Which of 10 crystals that contain gallium has a minimum direct gap of 0.851 eV, within 0.200 eV? The minimum direct gap is calculated with r2SCAN in VASP, one candidate at a time. The geometries come from an earlier relaxation with PBE.

Each candidate's mean atomic mass is known beforehand, as listed below.

```
candidate     structure  mean atomic mass (u)
ScAlGaN3           Imm2                 30.61
AlGa3Sb2P6           P1                 55.46
BaAlGaTe4          I222                106.35
ScGa3O6              R3                 35.01
Al3GaO6              R3                 24.67
Al3GaO6              Cm                 24.67
GaAl3N4              Cm                 25.84
LaGaO3           I4/mcm                 51.33
GaAs        zinc blende                 72.32
MgZnGa4O8         F-43m                 35.47
```

Earlier results show a pattern for crystals that contain gallium. Those with a higher mean atomic mass mostly have a smaller minimum direct gap, which guides the next pick.

The search starts with MgZnGa4O8, which gives 3.347 eV. That is too high, so a crystal with a higher mean atomic mass is next: GaAs, at 72.32 u. It gives 0.602 eV. Too low. Next comes AlGa3Sb2P6, with a lower mean atomic mass of 55.46 u, giving 0.794 eV. This is the crystal that was sought, and the search ends.